Question: which biaxial strain in the (11-20) plane gives Mg2ZnCdO4 (P3m1) a band gap of 2.02 eV, within 0.01 eV? It is answered by runs with HSE06@PBE in GPAW 26.7.0. The crystal structures were relaxed beforehand with another method, PBE. Only the following settings are available: 0, +1.2, +2.4 and +3.6 %.

A first calculation at 0 % yields 2.13 eV.

Result of the first run: too high, at an extreme setting. That leaves the settings on one side only. Next: +2.4 %, which gives 2.02 eV.

The search therefore ends here, after two runs, with a result close enough to 2.02 eV.